**Which biaxial strain in the (010) plane gives Li3PO4 (Pnma) the wanted mean nearest-neighbour distance**

At which biaxial strain in the (010) plane does the mean nearest-neighbour distance of Li3PO4 (Pnma) reach 1.693 Å, within 0.001 Å? This is answered with r2SCAN calculations in the unnamed code. The accessible settings are limited to 0, +1, +2 and +3 %, and no intermediate values can be run.

The search starts at 0 %, which gives 1.684 Å. Physically, stretching a crystal usually moves its atoms apart. The value so far being too low, the next run uses +1 % and produces 1.689 Å. A straight line through the last two runs reaches the target at about +1.8 %. The nearest available setting is +2 %, which gives 1.693 Å. Here the result falls within the tolerance, which concludes the search.